Here I determine, with PBE calculations in VASP, the biaxial strain in the (001) plane at which HfTiO4 (P2_12_12) has a minimum direct gap of 2.660 eV within 0.005 eV. Runs were possible only at -3, -2, -1 and 0 %, so the answer is limited to these settings.

My first run is at 0 % and yields 2.612 eV. The first run uses the setting at one end of the range and gives a value that is too low. Only settings on one side remain, so −2 % comes next. It gives 2.684 eV. Drawing a straight line through the last two results, I expect the target at about −1.3 %. At −1 %, the nearest setting, I get 2.659 eV. This is within the tolerance, so I stopped after three runs.